For V3GeN (Cmcm), the pressure required to bring the lattice parameter a to 2.9684 Å, within 0.0020 Å, was established by a series of PBEsol calculations with the unnamed code. The available settings are restricted to 0, 2.5, 5, 7.5 and 10 GPa.

The search was started at 0 GPa, where 2.9879 Å was found.

The value obtained so far was too high. Since pressure usually shortens the lattice parameters, the search moved to 2.5 GPa, which gave 2.9781 Å.

The target is reached at about 5.0 GPa according to a straight line through the last two results. At 5 GPa, the closest available setting, 2.9688 Å was found.

With this value, the target is reproduced within the tolerance, and the search was terminated.

The runs described above are summarized below in chronological order.

\begin{tabular}{lr}
\hline
pressure (GPa) & a (Å) \\
\hline
0 & 2.9879 \\
2.5 & 2.9781 \\
5 & 2.9688 \\
\hline
\end{tabular}